Among 14 crystals that contain carbon, I searched for one with a density of states near the Fermi level within 0.020 states/eV per atom of 0.508 states/eV per atom, calculating the candidates one at a time with OFR2 in VASP 6.6.1. I start from the volumes per atom obtained in earlier calculations, which the table below gives for each candidate.

```
candidate	structure	volume per atom (Å³)
Hf2InC	P6_3/mmc	17.298
TaC	WC type	11.482
Ti2Cr2C3	C2/m	10.356
ZrTiCN	R3m	11.108
Hf2TlC	P6_3/mmc	17.419
Hf2AlC	R-3m	16.302
Zr4CN3	I4/mmm	12.183
Ti2AlC	R-3m	13.793
Ti5C2N3	P-6m2	10.067
Nb5C2N3	P-6m2	11.013
Zr5C2N3	P-6m2	12.700
Hf2PbC	P6_3/mmc	17.600
Cr2Mo2C3	C2/m	10.498
Cr2Al2C3	C2/m	10.390
```

I relied on a trend seen in earlier results for crystals that contain carbon: where the volume per atom is larger, the density of states near the Fermi level mostly falls. The first candidate is Ti5C2N3, and its density of states near the Fermi level comes out as 0.800 states/eV per atom. The result lies above the target, so the next candidate was Ti2AlC, with a larger volume per atom of 13.793 Å³. Its result is 0.357 states/eV per atom. A straight line through the last two results puts the target at a volume per atom of about 12.523 Å³. Of the remaining candidates, Zr5C2N3 comes closest (12.700 Å³), and it gives 0.493 states/eV per atom. This crystal meets the target of 0.508 states/eV per atom, and I ended the search here.